## Value of pressure giving a required Fermi velocity for TiCo2Sn (Heusler)

Which pressure gives TiCo2Sn (Heusler) a Fermi velocity of 2.896 ×10⁵ m/s, within 0.008 ×10⁵ m/s? This is determined with PBEsol in GPAW. All calculations used structures relaxed earlier with PBE. Calculations can be run at 0, 1.5, 3 and 4.5 GPa only.

At 0 GPa the result is 3.058 ×10⁵ m/s. The result of the first run, made at an end of the range, is too high. Only settings on one side are left, and 3 GPa comes next, giving 2.951 ×10⁵ m/s.

A straight line through the last two runs reaches the target at about 4.5 GPa. The nearest available setting, 4.5 GPa, gives 2.900 ×10⁵ m/s. The result is within the tolerance, and the search stops.